Calculations with PBEsol in VASP determine at which biaxial strain in the (001) plane the strain normal to the plane of PtSnTe2S2 (P2/m) comes to -0.8 % within 0.1 %. The available settings are limited to -1.5, -0.75, +0.75 and +1.5 %.

We start at +1.5 % and obtain -1.0 %.

The current value is too low. Since a crystal that is stretched in a plane usually gets thinner across it, the next run uses +0.75 % and gives -0.5 %. Between +0.75 % and +1.5 %, two adjacent settings, the result passes the target of -0.8 %, but neither run lands within the tolerance. We report +1.5 % as the closest, with -1.0 %. Linear interpolation places the target at about +1.20 %.